The density of ZrO2 (P4_2/nmc) is to be brought to 6.16 g/cm³, within 0.01 g/cm³. The required biaxial strain in the (110) plane is found by runs with PBEsol, done in CP2K 2026.2. Runs are possible only at -0.75, 0, +0.75 and +1.5 %.

At +0.75 %, a first value of 6.01 g/cm³ is obtained. -0.75 % is chosen next. The reason is that the current value is too low and stretching a crystal usually lowers its density. The run at -0.75 % gives 6.16 g/cm³. The tolerance is met, so no further runs are needed.